Memo: volume per atom requirement and candidate selection among crystals of space group Pnma

Question: which of 12 crystals of space group Pnma has a volume per atom of 16.1 Å³, within 0.7 Å³? The volume per atom is calculated for one candidate at a time with MACE-MPA-0 in MACE.

Already available for all candidates is the mean atomic mass, shown below.

| candidate | mean atomic mass (u) |
|---|---|
| LaLuSe3 | 110 |
| CoMoSi | 61 |
| Cs3ClO | 90 |
| CoGe | 66 |
| NaTaO3 | 50 |
| Y2ZrO5 | 44 |
| LuYO3 | 62 |
| CrP | 41 |
| TiTaSi | 86 |
| Co2PdB | 59 |
| FeP | 43 |
| SrZnO2 | 46 |

For crystals of space group Pnma, earlier results link a higher mean atomic mass to a larger volume per atom in most cases. The choice of candidates follows that trend.

Y2ZrO5 was calculated first and gives 14.8 Å³. With the result too low, the search moves to SrZnO2, whose mean atomic mass is 46 u, a higher value. It yields 14.3 Å³. SrZnO2 goes against the rule of thumb, showing that mean atomic mass does not fully determine the result. Further candidates follow. Next, Co2PdB, picked for its higher mean atomic mass of 59 u because the last value was too low. It returns 10.6 Å³. The result for Co2PdB moved away from the target, against the rule of thumb, so mean atomic mass is not all that counts. The search continues. Next, CoGe, picked for its higher mean atomic mass of 66 u because the last value was too low. It returns 13.2 Å³. Too low. Moving to a higher mean atomic mass, the next candidate is Cs3ClO (90 u), which gives 36.8 Å³. That is too high, so a crystal with a lower mean atomic mass is next: TiTaSi, with a mean atomic mass of 86 u. It gives 16.1 Å³. The crystal meets the requirement, so no further candidates are checked. Total: six runs.